Our question is simple to state: what pressure brings the density of Ni3Ir5Ge4 (Pmm2) to 14.84 g/cm³, to within 0.02 g/cm³? Calculations with PBEsol in the unnamed plane-wave code will tell us. Runs are available at 0, 2, 4 and 6 GPa and at no other settings.

Starting at 0 GPa, the calculation returns 14.71 g/cm³. It helps to recall that pressure raises the density. With the value too low, this points us toward 4 GPa, which gives 14.95 g/cm³.

Drawing a straight line through the last two results, we expect the target near 2.2 GPa. We run at 2 GPa, the closest setting we can use, and get 14.83 g/cm³. That result is close enough to 14.84 g/cm³, and we can stop.